**Locating a target density for Al7Sb3As4 (R3m) by scanning the biaxial strain in the (0001) plane**

At which biaxial strain in the (0001) plane does Al7Sb3As4 (R3m) attain a density of 4.270 g/cm³, within 0.010 g/cm³? MACE-MPA-0+D3(BJ) calculations in MACE address this. Within this study, simulations are restricted to -4.5, -3, -1.5 and 0 %.

A first calculation at 0 % returns 4.038 g/cm³. At this stage the result is too low. It is known that stretching a crystal usually lowers its density. The search therefore moves to −1.5 %, which yields 4.114 g/cm³. Next comes −4.5 %, the setting closest to the linear estimate of about −4.6 %. It gives 4.264 g/cm³. Since this matches the target of 4.270 g/cm³ within the tolerance, no further runs are needed.